At which biaxial strain in the (111) plane does the volume per atom of Ge (diamond) reach 23.33 Å³, within 0.06 Å³? We answer this with PBE calculations in ABINIT. The accessible settings are restricted to -1.6, -0.8, 0, +0.8 and +1.6 %.

At 0 %, the result is 23.93 Å³. The result so far is too high. Given that stretching a crystal usually gives it more volume, −0.8 % is run next and yields 23.62 Å³. A straight line through the last two runs reaches the target at about −1.55 %. The nearest available setting, −1.6 %, gives 23.32 Å³. The result lies within tolerance, so the search stops after three runs.

Below, each run is listed in the order in which it was made.

| strain (%) | volume per atom (Å³) |
|---|---|
| 0 | 23.93 |
| −0.8 | 23.62 |
| −1.6 | 23.32 |